## Finding the biaxial strain in the (001) plane that gives Ti2AlGa (P4/mmm) a chosen volume per atom

In this example we search for a value of the biaxial strain in the (001) plane. At that value, the volume per atom of Ti2AlGa (P4/mmm) should be 15.903 Å³, give or take 0.020 Å³. We use r2SCAN in GPAW for every run. Keep in mind that only a few settings are available. They are 0, +0.75, +1.5 and +2.25 %.

First we try 0 %. We obtain 15.774 Å³.

The current value is too low. Here the physics helps, since stretching a crystal usually gives it more volume. The next setting is therefore +0.75 %. It gives 15.899 Å³. That is what we wanted. The target of 15.903 Å³ is reached within the tolerance, and the search ends after two runs.